### Choosing the strain along [001] under uniaxial stress at which PbSe (rock salt) attains a required volume per atom

This section looks for the strain along [001] under uniaxial stress at which the volume per atom of PbSe (rock salt) comes to 26.53 Å³ (to within 0.04 Å³). The calculations use LDA in CP2K 2026.2. A run may be requested at -3, -2, -1 and 0 %, but not at any other setting.

The search starts at 0 %. The result there is 27.04 Å³.
The value so far is too high. Since stretching a crystal usually gives it more volume, the next setting to try is -2 %, which gives 26.55 Å³.
The value lies inside the tolerance, so the search finishes with two runs.